## Finding a crystal with a given electron affinity among films with (100) faces

The task: find one of 10 films with (100) faces whose electron affinity is 2.05 eV, within 0.10 eV. We calculate candidates one by one with vdW-DF-C09 in SIESTA. PBE provides the relaxed structures. The calculations here start from them. We already know the band gap of every candidate from earlier calculations. Here they are.

| candidate | crystal structure | film | band gap (eV) |
|---|---|---|---|
| AlGa2As3(100) | Imm2 | 10.2 Å | 0.9 |
| Sc3Al2N5(100) | C2/m | 13.9 Å | 0.9 |
| BaFe2P2O8(100) | P-1 | 4.0 Å | 0.7 |
| AlFeF5(100) | Immm | 3.6 Å | 0.3 |
| Ge3Sn2(100) | C2/m | 6.2 Å, H-capped | 1.1 |
| TiWO5(100) | Pmn2_1 | 9.5 Å | 1.1 |
| Al3AsP2(100) | I-4m2 | 5.9 Å | 0.3 |
| BaSrHf2O6(100) | I-42m | 8.8 Å | 3.5 |
| Cs2S3(100) | Cmc2_1 | 11.7 Å | 1.5 |
| CdSn2O3(100) | C2/m | 13.7 Å | 1.2 |

Earlier data on films with (100) faces show a trend. Those with a larger band gap mostly have a smaller electron affinity. We let this trend guide the search.

We start with BaFe2P2O8(100). The result is 4.08 eV. We need a lower value, so we move to a larger band gap. Cs2S3(100) has 1.5 eV and gives 2.35 eV. This is too high. So we pick a crystal with a larger band gap: BaSrHf2O6(100), with 3.5 eV. It gives 2.10 eV. That matches the target of 2.05 eV, and we stop here after three runs.